Using Elk 10.4.9 with AM05, we vary the biaxial strain in the (001) plane for FeN (zinc blende) until its Fermi velocity comes to 3.52 ×10⁵ m/s, within 0.01 ×10⁵ m/s. All crystals entered the calculations in structures previously relaxed with PBE. The setting can take the values 0, +0.5, +1 and +1.5 %, and runs at intermediate settings are not possible.

At +0.5 %, the first result is 3.56 ×10⁵ m/s. The first value is too high, and one point gives no direction. The run at +1 % returns 3.52 ×10⁵ m/s. The result is close enough to 3.52 ×10⁵ m/s, and no further runs are needed.